We now ask which of 13 crystals that contain zirconium has a Young's modulus of 372.1 GPa, within 9.0 GPa. The Young's modulus is calculated with PET-OMat-S in UPET 0.3.1, one candidate at a time.

From earlier calculations, the formation energy of each candidate is already known. The values are listed below.

| candidate | structure | formation energy (eV/atom) |
|---|---|---|
| Zr2TiMoN4 | P3m1 | -1.149 |
| ZrNiSi2 | P4mm | -0.528 |
| ZrHf2PdSi4 | Pm | -0.636 |
| ZrTa3Si3Ge | Pm | -0.455 |
| Zr2WN3 | P-3m1 | -1.178 |
| Zr2Hf2CN3 | R-3m | -1.622 |
| ZrNb4N5 | C2/m | -1.117 |
| LuZrPt4 | F-43m | -0.952 |
| ZrTi7N8 | C2/m | -1.762 |
| Zr2Nb4C3 | P-3m1 | -0.533 |
| ZrFe3Mo3Si6 | Cmm2 | -0.325 |
| Sc5ZrN6 | C2/m | -1.984 |
| Zr2TaWN2 | P4mm | -0.485 |

The choice is guided by what earlier results show for crystals that contain zirconium. Within this group, a higher formation energy mostly comes with a lower Young's modulus.

We begin with LuZrPt4, which gives 180.6 GPa.

That lies below the target, so we look for a lower formation energy. The choice is Sc5ZrN6, whose formation energy is -1.984 eV/atom, and the result is 378.4 GPa.

This is close enough to the target, so we have found the crystal in question.